Among 13 chlorine-doped crystals, a crystal with a substitution energy within 0.200 eV of 4.838 eV is sought. Each candidate is calculated in turn with MACE-MPA-0, using MACE.

The table below lists the distance to the site's neighbours of each candidate from earlier calculations.

```
candidate   crystal structure                             defect  mean distance to neighbours (Å)
ZrHf2TiN4                Pmmm         Cl-doped, cell of 32 atoms                           2.4363
HfTiSe2S2                   –  Cl-doped, sheet, cell of 36 atoms                           2.6695
ZrO2                 P4_2/nmc         Cl-doped, cell of 24 atoms                           2.3870
Cd4TeSe3               P4/mmm         Cl-doped, cell of 32 atoms                           2.9748
Cu2ZnSnSe4                I-4         Cl-doped, cell of 40 atoms                           2.6479
Hf2TiN3                  Immm         Cl-doped, cell of 30 atoms                           2.4416
In2Ag2Se3S                 C2         Cl-doped, cell of 32 atoms                           3.0248
Zn3Se2S                  P3m1         Cl-doped, cell of 24 atoms                           2.6057
OsS2                     Pa-3         Cl-doped, cell of 48 atoms                           2.4404
Cu7AgO4                  P2/m         Cl-doped, cell of 24 atoms                           2.5045
Cd2HgTeS2                P3m1         Cl-doped, cell of 24 atoms                           2.9993
Cd3TeSeS                 P3m1         Cl-doped, cell of 36 atoms                           2.9475
Zr2CN                   P-3m1         Cl-doped, cell of 36 atoms                           2.5662
```

Among chlorine-doped crystals, a larger distance to the site's neighbours has mostly gone with a lower substitution energy in earlier results, and the search uses this as a guide.

We start with Cl-doped HfTiSe2S2, which gives -0.957 eV.

This is too low, so a crystal with a smaller distance to the site's neighbours is next: Cl-doped ZrO2, with a distance to the site's neighbours of 2.3870 Å. It gives 4.779 eV.

This crystal satisfies the tolerance and is the one looked for, and the search concludes after two runs.